# Picking a crystal from crystals of space group Cm by its volume per atom

This page records a search among 15 crystals of space group Cm for a volume per atom of 25.49 Å³ (tolerance 0.40 Å³). Calculations were done one by one with PBE+D3(BJ) in VASP 6.6.1. For each candidate the mean atomic mass is already known and given here.

<table>
<tr><th>candidate</th><th>mean atomic mass (u)</th></tr>
<tr><td>Zr4TeSe4S3</td><td>75.4</td></tr>
<tr><td>NbSeS</td><td>68.0</td></tr>
<tr><td>GaIn2Se2S</td><td>81.6</td></tr>
<tr><td>Ga5InSe6</td><td>78.1</td></tr>
<tr><td>As2SeS2</td><td>58.6</td></tr>
<tr><td>Sb6Te4Se3S2</td><td>102.8</td></tr>
<tr><td>Sc2Bi2Te3S3</td><td>98.7</td></tr>
<tr><td>Bi2Sb2Te2Se3S</td><td>118.6</td></tr>
<tr><td>W4SeS7</td><td>86.6</td></tr>
<tr><td>ZrHfTaSe6</td><td>102.7</td></tr>
<tr><td>TaSbSe4</td><td>103.1</td></tr>
<tr><td>Sn4Te3Se5</td><td>104.4</td></tr>
<tr><td>Sn3TeSe3S2</td><td>87.2</td></tr>
<tr><td>Ta2PdBr3N3</td><td>83.3</td></tr>
<tr><td>Nb4Se5S3</td><td>71.9</td></tr>
</table>

In earlier results for crystals of space group Cm, the volume per atom is mostly larger when the mean atomic mass is higher. This trend guides the choice.

1. For GaIn2Se2S, the first one I calculated, the volume per atom is 26.59 Å³.
2. To bring the value down I chose Zr4TeSe4S3, with a lower mean atomic mass (75.4 u). It gives 24.02 Å³.
3. Drawing a straight line through the last two results points to a mean atomic mass near 78.9 u. I ran Ga5InSe6, with 78.1 u, and got 25.23 Å³.

This crystal is the match, and the search is finished after three runs.